Which of the crystals that contain aluminium has the required effective electron mass

The aim is to find, among 10 crystals that contain aluminium, one with an effective electron mass of 0.363 mₑ to within 0.050 mₑ. Each candidate was calculated in turn with PBE in SIESTA. From earlier calculations, the candidates have the following band gaps:

```
candidate,structure,band gap (eV)
AlBAs2,P-4m2,0.8
AlF3,ReO3 type,7.2
SrZrAl2O6,P-3m1,2.2
Al5Sb2As2P,R3m,0.6
LaYAl2O6,P-3m1,3.4
ZrAl2PbO6,P-3m1,0.8
Al4SbAs3,R3m,0.7
MgAl2O4,R3m,4.3
LaYAlGaO6,R3,4.5
Al2Ga5InP8,I-4,1.6
```

For crystals that contain aluminium, earlier results show that a larger band gap mostly goes with a larger effective electron mass. The choice of candidate follows this.

1. We began with Al4SbAs3, which gives 0.107 mₑ.
2. That is too low, so next is a crystal with a larger band gap: Al2Ga5InP8, at 1.6 eV. It gives 0.192 mₑ.
3. A linear estimate from the last two points suggests a band gap near 3.4 eV. The closest remaining candidate is LaYAl2O6, at 3.4 eV, giving 0.402 mₑ.

So this is the one, and the search is complete after three runs.